FeNi2Pt (R-3m): matching a target volume per atom by adjusting the strain along [0001] under uniaxial stress

This search asks which strain along [0001] under uniaxial stress gives FeNi2Pt (R-3m) a volume per atom of 12.488 Å³, within 0.006 Å³. The calculations are done with SevenNet-l3i5 in SevenNet. Runs can be done at -1, -0.5, 0, +0.5 and +1 %, but not at any setting in between or beyond.

We start at 0 % and get 12.501 Å³. Physics helps here: stretching a crystal usually gives it more volume. As the current value is too high, we move to -0.5 %. The result is 12.469 Å³. Between -0.5 % and 0 %, two neighbouring settings, the result crosses the target of 12.488 Å³, yet neither result is close enough to count. The best we can offer is 0 %, which gives 12.501 Å³. Linear interpolation places the target near -0.20 %.